The aim of this experiment is to find the biaxial strain in the (100) plane at which SiGeO4 (Cmmm) has an in-plane stress of 3.189 GPa, with a tolerance of 0.600 GPa. The runs use PBE in VASP 6.6.1. We can perform runs at -1, -0.5, +0.5 and +1 %, but at no other settings.

We begin at -1 %, which yields -6.694 GPa.

The value so far is too low. Since more stretching needs more tensile stress, the next run moves to -0.5 %, which gives -3.265 GPa.

A linear estimate from the last two points puts the target near +0.44 %, so the run is made at +0.5 %, the closest setting available, and gives 3.102 GPa.

With this the target of 3.189 GPa is met within the tolerance, and the search is complete.